We determine, with GFN1-xTB calculations in tblite, the pressure that brings the band gap of BN (zinc blende) to 9.82 eV within 0.01 eV. The available settings are limited to 0, 2, 4 and 6 GPa.

At 0 GPa, the first run yields 9.76 eV. Settings on only one side remain after the first run, at an extreme setting, returned a value that is too low. Running 2 GPa next gives 9.82 eV. The target value 9.82 eV is reached within the tolerance, which ends the search.